The question considered here is which of 11 crystals that contain germanium has a formation energy of -2.31 eV/atom, within 0.02 eV/atom. The formation energy is calculated for one candidate at a time with rSCAN in VASP 6.6.1. Earlier calculations provide the volume per atom for every candidate. These values are given in the following table.

| candidate | structure | volume per atom (Å³) |
|---|---|---|
| GeSnPb3C3 | Pmm2 | 20.88 |
| Ge3Pb | P3m1 | 27.36 |
| Mg2Ge3 | C2/m | 19.18 |
| Mg2Ge2SeC2S | Fmm2 | 17.39 |
| NiGe2 | fluorite | 15.26 |
| Si4Ge7Sn5 | P3m1 | 25.80 |
| IrMoGe2 | P2_1 | 15.20 |
| Si2GeSnO8 | Immm | 9.20 |
| PdWGe | P-62m | 15.03 |
| PtWGe | P-62m | 15.34 |
| Nb3GeSnC3 | Pmm2 | 16.94 |

Among crystals that contain germanium, a larger volume per atom has generally gone together with a higher formation energy in earlier results, and the search makes use of this. The first candidate is Mg2Ge2SeC2S, for which the formation energy comes out as -0.09 eV/atom. As the result exceeds the target, the next candidate should have a smaller volume per atom. Si2GeSnO8, with 9.20 Å³, gives -2.32 eV/atom. This value agrees with the target of -2.31 eV/atom within the tolerance, so this crystal is the one sought.